Finding the pressure that brings BaAg2GeS4 (I-42m) to a chosen minimum direct gap

At which pressure does the minimum direct gap of BaAg2GeS4 (I-42m) reach 1.15 eV, within 0.03 eV? Calculations with PBEsol in the unnamed plane-wave code answer this. Each candidate setting must come from this list: -2, -1, 0, 0.3, 0.7, 1.5, 3, 5, 7.5 and 10 GPa.

We start at 0 GPa and obtain 0.94 eV.

We are below the target but cannot yet tell which way to move, so the next run uses 0.3 GPa and returns 0.92 eV.

A linear estimate places the target around -3.15 GPa. We take the nearest setting, -2 GPa, and obtain 1.13 eV.

This result lies close enough to the target of 1.15 eV, and the search ends after three runs.